We search among 15 crystals of space group R3m for a crystal with a minimum direct gap of 0.38 eV, within 0.08 eV. We calculate the minimum direct gap for one candidate at a time with PBEsol in Quantum ESPRESSO. Earlier calculations provide the volume per atom of each candidate, listed in the following table.

| candidate | volume per atom (Å³) |
|---|---|
| Pb5Te2Se2S | 29.6 |
| CdPbTe2 | 39.7 |
| TaCu3Te3Se | 24.4 |
| MgZn3Cd3Se7 | 25.2 |
| Zn3Cd3SnSe7 | 26.4 |
| MgCd3Se2S2 | 25.9 |
| Zn4CdS5 | 20.2 |
| Mg3HgTe3Se | 31.9 |
| Zn5Cd2Se7 | 23.9 |
| MgGa2O4 | 10.3 |
| MgCdS2 | 23.6 |
| InBSbP | 21.5 |
| CaZrO2F2 | 12.2 |
| CuCSN | 16.6 |
| Mg2Zn5O7 | 11.8 |

The choice of candidates follows a trend seen in earlier results for crystals of space group R3m. In these, a larger volume per atom usually comes with a smaller minimum direct gap. For CuCSN, the first candidate, the calculation gives 2.39 eV. A larger volume per atom should lower the result, so we calculate Pb5Te2Se2S, with 29.6 Å³, and find 0.37 eV. The crystal thus meets the target of 0.38 eV, and no further candidate is needed.